Aim: among 16 films with (110) faces, find one with an ionisation energy of 5.541 eV, within 0.200 eV. Candidates are calculated one by one with PBEsol in SIESTA. Relaxation of the structures was done first, with PBE.

Earlier calculations give the band gap of each candidate, as listed below.

| candidate | crystal structure | film | band gap (eV) |
|---|---|---|---|
| Al2O3(110) | C2/m | 11.4 Å | 3.159 |
| GaP(110) | zinc blende | 15.6 Å | 1.082 |
| ScN(110) | rock salt | 6.4 Å | 0.900 |
| In2Si2O7(110) | C2/m | 5.2 Å | 1.764 |
| NbBO4(110) | I4_1/amd | 4.4 Å | 2.392 |
| ScAlN2(110) | P4/mmm | 4.3 Å | 1.160 |
| TiC(110) | zinc blende | 6.7 Å | 0.334 |
| AlCuS2(110) | I-42d | 7.5 Å | 1.823 |
| Ba3ZnP2S(110) | P4/mmm | 13.2 Å | 0.601 |
| Sc3In2N5(110) | I4/mmm | 9.2 Å | 0.639 |
| CsNaAu2(110) | P4/mmm | 5.6 Å | 0.295 |
| Sc2Si2O7(110) | C2/m | 5.1 Å | 3.529 |
| TlAs(110) | zinc blende | 6.7 Å | 0.262 |
| Ba2ZnMoO6(110) | Fm-3m | 8.7 Å | 1.554 |
| GaN(110) | zinc blende | 4.8 Å | 1.228 |
| GaAs(110) | zinc blende | 4.1 Å | 1.610 |

Earlier results for films with (110) faces show that those with a larger band gap mostly have a higher ionisation energy. This guides the choice here, though the rule is drawn from films with (110) faces only.

Starting with Al2O3(110), the result is 6.577 eV. That is too high, so next comes a crystal with a smaller band gap: NbBO4(110), at 2.392 eV. It gives 7.723 eV. NbBO4(110) does not follow the guide: its result is further off. Band gap alone does not decide the matter, and the search continues. Since the value is too high, GaP(110) is chosen for its smaller band gap of 1.082 eV. Its result is 5.165 eV. Joining the last two points with a straight line gives a band gap near 1.275 eV. GaN(110), with 1.228 eV, is nearest among the rest and gives 5.499 eV. This is the crystal that was looked for, so the search ends here.